Searching crystals of space group Cm for one with the wanted band gap

I went looking among 11 crystals of space group Cm for one with a band gap of 1.783 eV (tolerance 0.200 eV), running VASP 6.6.1 with HSEsol on one candidate after another. The structures themselves come from an earlier relaxation with PBEsol.

Here are the candidates with their mean atomic mass, which I had beforehand:

| candidate | mean atomic mass (u) |
|---|---|
| Sc2InBN4 | 34 |
| Sc2AlInN4 | 36 |
| Mg6Te5Se | 72 |
| ScGa2In3N6 | 51 |
| Ge3TeSeS | 76 |
| GaAgSe2 | 84 |
| Sn2Sb2Te5 | 124 |
| In2SiGeO7 | 40 |
| YSc3GaN5 | 36 |
| LiGaSeS | 47 |
| Sc2HfSiO7 | 37 |

Among crystals of space group Cm, a higher mean atomic mass has mostly gone with a smaller band gap in earlier results. I let that steer which candidate to try.

The first candidate was YSc3GaN5. Its band gap is 1.569 eV. That was too low. I tried Sc2InBN4 next, with a mean atomic mass of 34 u, which is lower, and found 1.872 eV. That makes this the crystal I was after, matching 1.783 eV closely enough.